For Mg2In2CdSiO8 (Cm), the biaxial strain in the (001) plane giving a minimum direct gap of 1.410 eV within 0.006 eV is located with PW91 calculations in GPAW 26.7.0. The calculations were based on structures previously relaxed with r2SCAN. Calculations can be carried out only at -1.6, -0.8, 0, +0.8 and +1.6 %.

At 0 %, a value of 1.465 eV is obtained. This is too high, and the direction is not yet known, so a second run is made at -0.8 %. It gives 1.494 eV. From a straight line through the last two results, the target is expected at about +1.52 %. The run at +1.6 %, the nearest possible, gives 1.410 eV. This is within the tolerance, and the search ends.